At which biaxial strain in the (0001) plane does the minimum direct gap of MoTe2 (P6_3/mmc) come to 0.731 eV? The tolerance is 0.010 eV. Runs are done with LDA in FLEUR. Geometry relaxation was done separately, using rev-vdW-DF2. The choice is limited to 0, +1.5, +3 and +4.5 %. Runs at other settings are not possible.

The search starts at +3 %, which gives 0.815 eV. This is too high. One run does not show which way to go, so a second run is made at +1.5 %. It gives 0.911 eV. A straight line through the last two runs reaches the target at about +4.3 %. The nearest available setting is +4.5 %. It gives 0.732 eV. This lies within the tolerance. The search ends.